The aim of this part of the work was to locate the strain along [11-20] under uniaxial stress for which the volume per atom of MgZn5Te3S3 (P3m1) equals 24.17 Å³ within a tolerance of 0.01 Å³. The calculations were carried out with PBEsol in VASP. Since runs are possible only at -0.75, 0, +0.75 and +1.5 %, the answer is restricted to these values.

Starting at 0 %, we obtain 24.03 Å³. It is known that stretching a crystal usually gives it more volume. As the current result was too low, this pointed to +1.5 % as the next setting, and the run there gave 24.17 Å³. This is close enough to the target of 24.17 Å³ to fall within the tolerance, which ended the search.